Our target is a Fermi velocity of 9.42 ×10⁵ m/s for InCuAgSn (P3m1), within 0.01 ×10⁵ m/s. We vary the biaxial strain in the (10-10) plane and calculate each setting with PBEsol in GPAW 26.7.0. We restrict the search to 0, +1, +2 and +3 %, since these are the only settings at which a run is possible.

The first run, at +2 %, gives 9.54 ×10⁵ m/s. The value lies above the target. A single run gives no direction, so we add a second run at +3 %, which gives 9.42 ×10⁵ m/s. This is within the tolerance, so the search stops here.